### Finding the pressure that gives Hf2GeSnO8 (Immm) a set lattice parameter a

The task was to find the pressure that brought the lattice parameter a of Hf2GeSnO8 (Immm) to 6.2689 Å, within 0.0030 Å. Calculations were done with MACE-MPA-0 in MACE. Runs were possible only at 0, 2.5, 5, 7.5 and 10 GPa.

The first run, at 0 GPa, gave 6.2969 Å. Because pressure usually shortens the lattice parameters, and the value so far was too high, we moved to 2.5 GPa. It gave 6.2817 Å. From a straight line through the last two points, the target lay at about 4.6 GPa. The run at 5 GPa, the nearest setting, gave 6.2674 Å. That result lay close enough to the target of 6.2689 Å, so no further runs were made.